The task is to find, among 12 sheets that contain hafnium, a crystal whose effective electron mass is 0.30 mₑ within 0.03 mₑ. We use PBE+D3(BJ) in GPAW and calculate one candidate after the other. Earlier calculations give the band gap of each candidate, listed in the table below.

```
candidate,form,band gap (eV)
ZrHf3S8,2 layers,1.1
ZrHf3Se3S5,single layer,0.6
Hf2SnSe3S3,single layer,0.4
HfS2,5 layers,1.0
ZrHf2S6,2 layers,1.1
ZrHfO4,2 layers,4.4
HfS3,single layer,1.1
ZrHf2TiS8,single layer,0.6
Hf2SnS6,single layer,1.1
HfPt2S6,single layer,1.5
ZrHfTiS6,2 layers,0.6
ZrHf3Se8,2 layers,0.3
```

Among sheets that contain hafnium, earlier results show the effective electron mass mostly rising with the band gap: a larger band gap usually means a larger effective electron mass. This guides the search.

Starting with HfS2, we get an effective electron mass of 0.45 mₑ.

Since we are above the target, we move to a smaller band gap and try ZrHf2TiS8, with a band gap of 0.6 eV. This gives 0.52 mₑ.

The result for ZrHf2TiS8 moved away from the target, against the rule of thumb. So the band gap is not all that counts. We continue the search. Since we are above the target, we move to a smaller band gap and try ZrHf3Se8, with a band gap of 0.3 eV. This gives 0.32 mₑ.

The result is within the tolerance, and this crystal is the one the search was after.